## Crystals that contain magnesium: locating a crystal by its minimum direct gap

Target: minimum direct gap equal to 2.629 eV within 0.200 eV, among 8 crystals that contain magnesium. Method PW91, code PySCF, one candidate per run. All calculations use structures relaxed previously with PBE.

The table lists the candidates and their mean atomic mass, which is known in advance.

| candidate | mean atomic mass (u) |
|---|---|
| MgF2 (rutile) | 20.77 |
| MgS (rock salt) | 28.18 |
| KMgF3 (cubic perovskite) | 24.08 |
| CsMgF3 (cubic perovskite) | 42.84 |
| MgTe (rock salt) | 75.95 |
| MgSe (rock salt) | 51.64 |
| RbMgF3 (cubic perovskite) | 33.35 |
| MgO (rock salt) | 20.15 |

In crystals that contain magnesium, the mean atomic mass and minimum direct gap have mostly moved in opposite directions in earlier results: a higher mean atomic mass, a smaller minimum direct gap. That is used to pick the next candidate. The first run, for CsMgF3, gives 6.650 eV. Too high. Moving to a higher mean atomic mass, I ran MgTe (mean atomic mass 75.95 u) and got 2.021 eV. Too low, so next a crystal with a lower mean atomic mass: MgSe (51.64 u), which gives 2.358 eV. Result after three runs: no hit. Based on the values so far and the search rule, the crystal being sought should have a mean atomic mass between 42.84 u and 51.64 u, but none of the untried candidates falls in that range. Closest was MgSe at 2.358 eV.